**On the choice of biaxial strain in the (001) plane for a specified density in TiCrCN (Cm)**

The question is at which biaxial strain in the (001) plane the density of TiCrCN (Cm) reaches 5.73 g/cm³, within 0.01 g/cm³. It is answered by calculations with PBEsol in Quantum ESPRESSO. At settings other than 0, +1.2, +2.4 and +3.6 %, no runs could be done.

At +2.4 %, the first calculation yields 5.63 g/cm³. It is known that stretching a crystal usually lowers its density. With the current value too low, the search therefore moves to +1.2 %, where the result is 5.73 g/cm³. Since this value satisfies the tolerance, the search terminates after two runs.